Which of 11 crystals of three elements has an effective hole mass of 0.7 mₑ, within 0.1 mₑ? Candidates are calculated one at a time with r2SCAN in GPAW. The table lists the band gap for each candidate, taken from earlier calculations.

| candidate | band gap (eV) |
|---|---|
| SrCu2O2 (I4_1/amd) | 2.1 |
| Be4TeSe3 (P-43m) | 2.5 |
| Si2N2O (Cmc2_1) | 5.7 |
| ScB3N4 (Cm) | 1.1 |
| Ga2TeSe2 (P1) | 1.6 |
| ZnCd3Te4 (Pm) | 1.2 |
| B3As2N (Imm2) | 0.4 |
| BaAu2O2 (I4_1/amd) | 2.0 |
| ZrTiO4 (P2/c) | 3.5 |
| Cs3AuTe (P6_3/mmc) | 2.3 |
| NaTaN2 (R-3m) | 1.7 |

In earlier results on crystals of three elements, band gaps and effective hole masses mostly rise together, a larger band gap going with a larger effective hole mass. The search relies on this. The first candidate is BaAu2O2, with an effective hole mass of 0.5 mₑ. Since the value is too low, the next candidate is Cs3AuTe, whose band gap is larger (2.3 eV). Result: 2.9 mₑ. Next, with a smaller band gap: SrCu2O2 (2.1 eV), giving 0.8 mₑ. The search stops here, since this crystal matches 0.7 mₑ.